# Finding the pressure at which HgSe (zinc blende) has a given mean nearest-neighbour distance

The task is to find the pressure at which HgSe (zinc blende) has a mean nearest-neighbour distance of 2.6270 Å. A deviation of 0.0020 Å is allowed. Each run is a calculation with Stillinger-Weber, done in LAMMPS. The runs can be done at 0, 0.5, 1 and 2 GPa. No other settings are possible.

The first setting is 0 GPa. The value there is 2.6344 Å. We have a value that is too high. It is known that pressure usually brings the atoms closer together. This points to 1 GPa as the next setting. That run gives 2.6180 Å. A straight line through the last two runs reaches the target at about 0.45 GPa. The nearest setting available is 0.5 GPa. It gives 2.6261 Å. The target of 2.6270 Å is reached within the tolerance. The search ends after three runs.

For reference, the runs are listed below in the order in which they were made.

```
pressure (GPa)  mean nearest-neighbour distance (Å)
0                                            2.6344
1                                            2.6180
0.5                                          2.6261
```